## Matching a required density within crystals of space group P-3m1

Which of 10 crystals of space group P-3m1 has a density of 6.81 g/cm³, within 0.20 g/cm³? We calculate the density one candidate at a time with PBEsol+D4 in VASP. Each candidate's mean atomic mass, known in advance, is given in the table.

```json
[
  {"candidate": "Ge2Sb2Te5", "mean atomic mass (u)": 114},
  {"candidate": "ScTaN", "mean atomic mass (u)": 80},
  {"candidate": "EuAl2Si2", "mean atomic mass (u)": 52},
  {"candidate": "Mg3Sb2", "mean atomic mass (u)": 63},
  {"candidate": "La2O3", "mean atomic mass (u)": 65},
  {"candidate": "MgAl2C2", "mean atomic mass (u)": 20},
  {"candidate": "Eu2O3", "mean atomic mass (u)": 70},
  {"candidate": "MnO2", "mean atomic mass (u)": 29},
  {"candidate": "Al2O3", "mean atomic mass (u)": 20},
  {"candidate": "Al3Cu2", "mean atomic mass (u)": 42}
]
```

Among crystals of space group P-3m1, previous calculations indicate that those with a higher mean atomic mass tend to have a higher density. The search uses this trend.

The first candidate is Eu2O3, with a density of 8.45 g/cm³.

The value is too high. Next comes EuAl2Si2, with a lower mean atomic mass of 52 u, giving 4.32 g/cm³.

The last two results, joined by a straight line, point to a mean atomic mass of roughly 63 u. Mg3Sb2, with 63 u, is nearest among those left and returns 4.16 g/cm³.

The result for Mg3Sb2 moved away from the target, against the rule of thumb, so mean atomic mass does not account for everything. Since the value lies below the target, we choose La2O3, a crystal with a higher mean atomic mass (65 u). It returns 6.90 g/cm³.

No further candidates need to be examined, since this crystal meets the tolerance.